Calculations with PET-OMAD-S, run in UPET, are used to find the share of Y replaced by Pb at which YS (rock salt) has a volume per atom of 21.515 Å³ to within 0.300 Å³. The choice of setting is confined to 0, 25, 50, 75 and 100 %.

A first run at 0 % yields 20.320 Å³. The first run used a setting at one end of the available range, and its value was too low. Only settings on one side therefore remain, and the next is 25 %, which gives 21.688 Å³. That meets the target of 21.515 Å³ within the tolerance, and the search stops after two runs.